**Pressure needed for a chosen lattice parameter c in Ti2Cd2P3Cl3 (C2/m)**

This entry tracks a search for the pressure that brings the lattice parameter c of Ti2Cd2P3Cl3 (C2/m) to 6.568 Å, within 0.003 Å, using PBE+D3(BJ) calculations in the unnamed code. Bear in mind that we can only look at 0, 1.5, 3, 4.5 and 6 GPa, since those are the settings for which runs can be done here.

The search begins at 0 GPa, which gives 6.581 Å.

The value so far is too high. Since pressure usually shortens the lattice parameters, the next setting to try is 1.5 GPa, which gives 6.566 Å.

That meets the target within the tolerance, which ends the search after two runs.